The question for this part of the work was which of 9 crystals that contain calcium reaches a band gap of 0.69 eV, within 0.10 eV. We answered it with HSE06 calculations in VASP, one candidate after another. All calculations start from structures that had previously been relaxed with PBE.

The table below gives the mean atomic mass of each candidate, which was known before the search began.

```
candidate          structure  mean atomic mass (u)
CaHgSnSe3                P-6                    99
Ca3PCl3                Pm-3m                    37
CaCdCo4O8              F-43m                    37
BaCa2PbO              P4/mmm                    88
CaPdBr6                  R-3                    78
CaTiO3                   R3m                    27
CaSnO3      cubic perovskite                    41
CaHgGeSe3                P-6                    92
BaCaLuAsO6             F-43m                    52
```

The selection was guided by the trend seen earlier for crystals that contain calcium, in which a higher mean atomic mass mostly comes with a smaller band gap.

Our starting point was CaSnO3, for which the calculation gave 3.01 eV. The result was too high. We therefore chose a candidate with a higher mean atomic mass, BaCa2PbO with 88 u, and obtained 0.00 eV. The last two results, joined by a straight line, suggest a mean atomic mass of about 77 u. The nearest remaining candidate is CaPdBr6 (78 u), for which we found 1.61 eV. Taken together, the results so far and the rule that guided the search place the wanted crystal at a mean atomic mass between 78 u and 88 u, yet none of the untried candidates falls in that range, so the search ends here without a match. The closest result was that of BaCa2PbO, at 0.00 eV.